Finding the right pressure for a chosen mean nearest-neighbour distance in ZnAu (CsCl type)

The aim is to find the pressure that gives ZnAu (CsCl type) a mean nearest-neighbour distance of 2.70 Å, within 0.01 Å. This is worked out with a series of calculations using r2SCAN in the unnamed plane-wave code. The choice is limited to the settings that can actually be calculated, namely 0, 5, 10 and 20 GPa.

We start at 0 GPa and get 2.73 Å. With the current value too high, we can use a simple physical fact. Pressure usually brings the atoms closer together. Following this, the search moves to 10 GPa and obtains 2.67 Å. The linear estimate from the last two runs is about 5.0 GPa. The nearest setting to that is 5 GPa, and the run there gives 2.70 Å. With this result inside the tolerance, the search is complete after three runs.